## Adjustment of strain along [1-100] under uniaxial stress to obtain a prescribed volume per atom for HfS2 (CdI2 type)

It is to be determined at which strain along [1-100] under uniaxial stress the volume per atom of HfS2 (CdI2 type) reaches 22.862 Å³, within 0.030 Å³. This is answered by calculations with r2SCAN+D3(BJ)-ATM in the unnamed code. Calculations can be performed only at -2, -1, 0, +1 and +2 %.

A first calculation at −1 % yields 22.413 Å³.

The next setting is +1 %, since the value so far is too low and stretching a crystal usually gives it more volume. The run with +1 % returns 22.703 Å³.

The last two runs are joined by a straight line, which meets the target at roughly +2.1 %. A run at +2 %, the nearest available setting, yields 22.846 Å³.

With this result inside the tolerance, the search is complete after three runs.

A complete record of the runs is given in the following table, ordered as they were performed.

| strain (%) | volume per atom (Å³) |
|---|---|
| −1 | 22.413 |
| 1 | 22.703 |
| 2 | 22.846 |